Tuning the volume per atom of Zr5HfN6 (P-6m2) by biaxial strain in the (11-20) plane

The question here is which biaxial strain in the (11-20) plane gives Zr5HfN6 (P-6m2) a volume per atom of 11.86 Å³, within 0.04 Å³. We calculate the volume per atom with PBE, using VASP. For this question, the available settings are -2.4, -1.2, 0, +1.2 and +2.4 %, and we cannot compute any values in between.

At -2.4 %, our first run yields 11.65 Å³. The current value is too low, and stretching a crystal usually gives it more volume. The next setting is therefore 0 %. It returns 12.06 Å³. Drawing a straight line through the last two results, we place the target at about -1.2 %. At -1.2 %, the nearest setting we can use, the result is 11.85 Å³. The run at -1.2 % gives 11.85 Å³ and so meets the target. In all, we make three runs.